This brief records a search for the biaxial strain in the (001) plane that brings the mean nearest-neighbour distance of GdBi2ClO4 (P4/mmm) to 2.356 Å, to within 0.002 Å, using PBEsol as implemented in the unnamed code. Results can be obtained at -3, -2, -1 and 0 %. Intermediate or additional settings are not available.

At 0 %, the initial calculation yields 2.388 Å. At this stage the result is too high. It is known that stretching a crystal usually moves its atoms apart. The search therefore moves to -1 %, where the value is 2.378 Å. From the last two runs, a linear estimate puts the target at approximately -3.2 %. The nearest setting that can be used is -3 %, which gives 2.357 Å. The target is thereby reached within the tolerance, which ends the search after a total of three runs.

The runs described above are collected in the table that follows, ordered as they were performed.

| strain (%) | mean nearest-neighbour distance (Å) |
|---|---|
| 0 | 2.388 |
| -1 | 2.378 |
| -3 | 2.357 |